Which of the crystals that contain chlorine has the wanted effective electron mass

I looked for a crystal among 8 crystals that contain chlorine whose effective electron mass is 0.548 mₑ, allowing 0.008 mₑ either way, using r2SCAN in VASP on one candidate at a time. From earlier calculations I already have the band gap for every candidate, listed below.

\begin{tabular}{lrr}
\hline
candidate & structure & band gap (eV) \\
\hline
RbKLiInCl6 & F-43m & 3.624 \\
K2NaAsCl6 & Fm-3m & 3.398 \\
CsRbAgSbCl6 & F-43m & 1.593 \\
LiTlCl3 & Fm-3m & 1.061 \\
BaClF & P4/nmm & 5.955 \\
K4I3Cl & Pm-3m & 4.742 \\
K2BrClO6 & R3m & 4.781 \\
BaSrCl2F2 & Imma & 6.197 \\
\hline
\end{tabular}

I rely on a trend seen in earlier results for crystals that contain chlorine: those with a larger band gap mostly have a larger effective electron mass.

Starting with BaSrCl2F2, I obtain an effective electron mass of 0.559 mₑ.

That is too high, so I take a crystal with a smaller band gap: BaClF, with 5.955 eV. It gives 0.553 mₑ.

I stopped here, since this crystal fits the target of 0.548 mₑ.